Matching a required band gap within crystals that contain bromine

The search covers 13 crystals that contain bromine, and ends when a candidate with a band gap of 1.136 eV, within 0.100 eV, is found. Each PBE calculation is done in VASP 6.6.1.

The mean nearest-neighbour distance of each candidate, known from earlier calculations, is listed below.

```
candidate,structure,mean nearest-neighbour distance (Å)
SrMgBr4,R-3m,2.850
Cs3IBr2,P-6m2,3.750
In2HgAs2Br2,C2,2.635
Zn2SbBr,R-3m,2.834
Pb2Br2O,Cmmm,2.775
DyBi2BrO4,P4/mmm,2.433
Cs2InAuBr6,Fm-3m,3.022
K3IBr2,P-3m1,3.409
K2ReBr3Cl3,R3m,2.705
Cs4HBr2F,Cmmm,3.173
Ba2MgBr6,P-3m1,3.036
CaMgAsBr,Pmm2,2.706
K2SnBr6,Fm-3m,2.910
```

In earlier results for crystals that contain bromine, those with a larger mean nearest-neighbour distance have mostly had a larger band gap. This trend, which holds for crystals that contain bromine, is used to guide the choice.

The search starts with K2ReBr3Cl3, which gives 1.006 eV. The result falls short of the target, so a crystal with a larger mean nearest-neighbour distance is needed. CaMgAsBr, with 2.706 Å, gives 1.011 eV. As the result is too low, the search moves to a larger mean nearest-neighbour distance, choosing Pb2Br2O (2.775 Å). This gives 1.117 eV. This is the crystal that matches 1.136 eV, so the search finishes here.